Among 11 crystals of space group C2/m, the one with a shear modulus of 52 GPa is to be found, to within 1 GPa. The candidates are calculated one at a time in MACE 0.3.16 with MACE-MPA-0+D3(BJ).

From earlier calculations, the formation energy is already available for every candidate. These values are shown below.

```
candidate   formation energy (eV/atom)
Ti2Sn3S10                      −0.8603
YGaO3                          −2.9289
La2YCu3O6                      −2.4605
SiSn3S8                        −0.5624
Bi4AsTe4Cl                     −0.2756
GeSnSe4                        −0.2967
Ga2Se5                         −0.4165
HfSn3S8                        −0.8204
WMoTeSe3                       −0.5292
AlGaCu2O4                      −1.8442
LiHf2BiO6                      −2.7478
```

In earlier results for crystals of space group C2/m, crystals with a higher formation energy mostly showed a lower shear modulus. Candidates are therefore picked with this trend in mind. A value of 27 GPa is obtained for Ti2Sn3S10, the first candidate. A lower formation energy should bring the value up, so La2YCu3O6 is chosen, with −2.4605 eV/atom. Its result is 33 GPa. The result lies below the target. For this reason YGaO3 is taken next, as its formation energy is lower (−2.9289 eV/atom). A value of 52 GPa is obtained. With this crystal the target is reached, so no further candidates need to be calculated.